# Searching crystals of space group R3 that contain oxygen for a wanted band gap

Among 11 crystals of space group R3 that contain oxygen, we want one whose band gap comes to 2.399 eV, within 0.200 eV. The calculations use RPBE in Quantum ESPRESSO, one candidate at a time. Keep in mind that the structures were first relaxed with PBE, and only then were the values calculated with another method. Here is the mean atomic mass of each candidate, which is already known:

| candidate | mean atomic mass (u) |
|---|---|
| KNaTaNbO6 | 43.19 |
| Sc3GaO6 | 30.06 |
| ScAlBi2O6 | 58.59 |
| Li2NbBiO6 | 41.18 |
| Mn2BiSbO6 | 53.66 |
| Na2TaNbO6 | 41.58 |
| AlIn3O6 | 46.74 |
| Al3InO6 | 29.18 |
| MgZnSi2O6 | 24.18 |
| NaRu2BiO6 | 53.01 |
| AlFeBi2O6 | 59.68 |

We can use a trend seen in earlier results for crystals of space group R3 that contain oxygen. Those with a higher mean atomic mass mostly have a smaller band gap, which tells us where to look.

For Na2TaNbO6, the first one we try, the band gap is 2.798 eV. Too high. So we look for a higher mean atomic mass and choose KNaTaNbO6, at 43.19 u. Its result is 2.357 eV. This is the one we were after, with the target of 2.399 eV met, and the search ends after two runs.